The biaxial strain in the (001) plane required for a chosen density in Ba2NbInO6 (P4/mmm)

For Ba2NbInO6 (P4/mmm), which biaxial strain in the (001) plane brings the density to 6.409 g/cm³, within 0.008 g/cm³? Each trial is a SevenNet-l3i5 calculation in SevenNet 0.13.0. The available settings are -1, -0.5, 0, +0.5 and +1 %. There are no runs at any other setting.

We start at 0 %. That gives 6.388 g/cm³. The value so far is too low. Since stretching a crystal usually lowers its density, the next setting to try is −1 %, on the side that this points to. It gives 6.467 g/cm³.

Draw a straight line through the last two points: it hits the target near −0.27 %. We take −0.5 %, the closest setting, and get 6.427 g/cm³. No available setting hits 6.409 g/cm³ within the tolerance. The two neighbours −0.5 % and 0 % bracket it, and of these −0.5 % is closer, at 6.427 g/cm³. Linear interpolation between them puts the target at about −0.27 %.

The table below repeats each run from the text above, in chronological order.

```
strain (%)  density (g/cm³)
0                     6.388
−1                    6.467
−0.5                  6.427
```